Target: a maximum zone-centre phonon frequency without LO shift of 412 cm⁻¹ for Si5Ge6Sn (C2), to within 1 cm⁻¹, by varying the biaxial strain in the (010) plane. Calculations were done with PBEsol in the unnamed plane-wave code. Calculations can only be run at the following settings: -2, -1, 0, +1 and +2 %.

We started at 0 %, which gives 401 cm⁻¹.

Too low, but a single run gives no direction, so we added a run at +2 %. It gives 386 cm⁻¹.

From the last two runs, a linear estimate gives roughly -1.5 %. The run at -1 %, the closest available, yields 407 cm⁻¹.

A straight line through the last two runs reaches the target at about -1.7 %. The nearest available setting is -2 %, which gives 412 cm⁻¹.

This is close enough to 412 cm⁻¹, and the search ends after four runs.